For Al5Ga3As8 (P3m1), a density of 4.050 g/cm³ is wanted, within 0.010 g/cm³. The biaxial strain in the (11-20) plane that gives it is found from PBE calculations in GPAW. Only the settings -2.4, -1.2, 0, +1.2 and +2.4 % are available for runs.

The starting point is 0 %. There, 4.126 g/cm³ is found.

+2.4 % is chosen next. The reason is that the current value is too high and stretching a crystal usually lowers its density. The run at +2.4 % gives 3.984 g/cm³.

By a linear estimate, about +1.3 % is needed. This is rounded to +1.2 %. There, 4.056 g/cm³ is obtained.

This is within the tolerance, and the search ends.

All runs described above are listed below in the order in which they were made.

```
strain (%)  density (g/cm³)
0                     4.126
2.4                   3.984
1.2                   4.056
```